# ZnO (wurtzite): biaxial strain in the (11-20) plane required for a target band gap

We seek the biaxial strain in the (11-20) plane at which the band gap of ZnO (wurtzite) reaches 1.202 eV within 0.010 eV, using calculations with LAK in VASP 6.6.1. The structures had been relaxed with PBE before these calculations. The accessible settings are limited to -3, -1.5, 0, +1.5 and +3 %.

Starting at 0 %, the result is 1.377 eV.

Too high, but with one run the direction is unknown. A second run at -1.5 % gives 1.386 eV.

The last step went the wrong way, so the next run is at +3 %, on the other side. It gives 1.196 eV.

This is within tolerance: +3 % gives 1.196 eV, found in three runs.

By interpolation, the value would be exactly 1.202 eV at about +2.90 %.